We screen 9 crystals of space group Pm-3m for a bulk modulus of 55 GPa, with a tolerance of 2 GPa. Each calculation uses MACE-MPA-0+D3(BJ) in MACE and treats a single candidate.

Previous calculations provide the mean nearest-neighbour distance for all candidates. The table below collects them.

| candidate | mean nearest-neighbour distance (Å) |
|---|---|
| Ca3SiO | 2.55 |
| Ca3GeO | 2.56 |
| CaSn3Se4 | 2.98 |
| Ca3ZnO4 | 2.34 |
| CaSn3Se3S | 2.96 |
| CaSn3S4 | 2.88 |
| K8SeO3 | 2.88 |
| Sr3ZnO4 | 2.50 |
| Ba4TeSe3 | 3.35 |

The choice of candidates follows a trend in earlier results for crystals of space group Pm-3m. There, a larger mean nearest-neighbour distance mostly comes with a lower bulk modulus.

The first candidate is Ba4TeSe3. Its bulk modulus comes out as 40 GPa.

This falls short of the target. The next candidate has a smaller mean nearest-neighbour distance. We choose CaSn3Se4, with 2.98 Å, which yields 54 GPa.

This crystal is therefore the one sought, and the search ends.